Adjusting the biaxial strain in the (001) plane to reach a target mean nearest-neighbour distance in NaAlSi (P4/nmm)

For NaAlSi (P4/nmm), we want to find the biaxial strain in the (001) plane at which the mean nearest-neighbour distance comes to 2.7301 Å, within 0.0020 Å. We answer this with calculations using PBEsol in VASP 6.6.1. It helps to know from the start that runs are possible only at -2, -1, 0, +1 and +2 % and at no setting in between.

Our first calculation is at 0 %, and the result is 2.7436 Å. Let us use what we know from physics. The current value is too high, and stretching a crystal usually moves its atoms apart. That points us toward -2 %, and the calculation gives 2.7153 Å. A straight line through the last two runs reaches the target at about -1.0 %. The nearest setting available is -1 %, and it gives 2.7293 Å. That result lies within the tolerance, and we can stop here. The search took three runs.